Which of 12 crystals that contain tungsten has a density of 10.0 g/cm³, within 0.3 g/cm³? The density is calculated with PBE in VASP 6.6.1, one candidate at a time. The mean atomic mass is already known for each candidate:

| candidate | structure | mean atomic mass (u) |
|---|---|---|
| WMoSe3 | cubic perovskite | 103 |
| W2Cl3 | P-3m1 | 95 |
| WI | R-3m | 155 |
| WGe | P4/nmm | 128 |
| WCl | P4/mmm | 110 |
| LaW6 | Pm-3m | 177 |
| WF3 | Fm-3m | 60 |
| W3SiGe | P4/mmm | 130 |
| W6C | Im-3m | 159 |
| W3N | Cu3Au type | 141 |
| WGe5 | P6/mmm | 91 |
| W2Ge | P6/mmm | 147 |

Among crystals that contain tungsten, a higher mean atomic mass has mostly gone with a higher density in earlier results. The choice of the next candidate relies on this, within crystals that contain tungsten only.

A first calculation for WGe5 yields 8.6 g/cm³.

This is too low, so a crystal with a higher mean atomic mass is next: WMoSe3, with 103 u. It gives 7.6 g/cm³.

The result for WMoSe3 moved away from the target, against the rule of thumb, so the mean atomic mass is not all that counts. The search continues. The next candidate, W3SiGe, has a higher mean atomic mass of 130 u and gives 12.7 g/cm³.

Linear estimate: a mean atomic mass of about 116 u. The nearest remaining candidate, WCl (110 u), gives 9.9 g/cm³.

This crystal is the one that was looked for. No further candidates are checked.